Finding the pressure that gives Ge5Se3S2 (C2/m) a chosen lattice parameter c

We want to know at which pressure the lattice parameter c of Ge5Se3S2 (C2/m) reaches 9.490 Å, within 0.003 Å. We answer this with r2SCAN calculations in VASP. Runs are available at 0, 0.5, 1 and 1.5 GPa and at no other settings.

We begin at 0 GPa and obtain 9.560 Å. The value obtained so far is too high. Since pressure usually shortens the lattice parameters, the next run uses 1 GPa, which gives 9.515 Å. At 1.5 GPa, the available setting closest to the linear estimate of 1.56 GPa from the last two runs, the result is 9.491 Å. This is within the tolerance, so the search is complete.